Among 13 films with (100) faces, a minimum direct gap of 2.4 eV, within 0.1 eV, is sought. Each candidate is calculated in turn with PBEsol in VASP. Values of the mean nearest-neighbour distance, taken from earlier calculations, are listed for all candidates.

```
candidate,crystal structure,film,mean nearest-neighbour distance (Å)
In3SbP2(100),I-4m2,8.6 Å,2.58
MgF2(100),rutile,4.6 Å,1.92
Ga3In2SbAs4(100),I-4m2,4.2 Å,2.48
Al2InSb3(100),Imm2,4.4 Å,2.66
Mg5TeS4(100),I-4m2,8.3 Å,2.43
Ga3Sb2As(100),I-4m2,8.5 Å,2.54
TaNO(100),C2/m,12.4 Å,1.93
YAgTe2(100),P-42_1m,10.4 Å,2.80
SnPbOF2(100),Pmmn,15.9 Å,2.24
Ga3SbAs2(100),Imm2,8.2 Å,2.47
Bi2Se3(100),Pnma,11.7 Å,2.77
KCuS2(100),Cmcm,5.4 Å,2.39
BaCdAsF(100),P4/nmm,8.8 Å,2.60
```

The choice is guided by earlier results for films with (100) faces: a larger mean nearest-neighbour distance usually comes with a smaller minimum direct gap.

Starting with Ga3SbAs2(100) gives a minimum direct gap of 1.0 eV. The result lies below the target, so SnPbOF2(100) is tried next, as its mean nearest-neighbour distance is smaller (2.24 Å). It gives 2.4 eV. That is close enough to the target, and this crystal is the one looked for.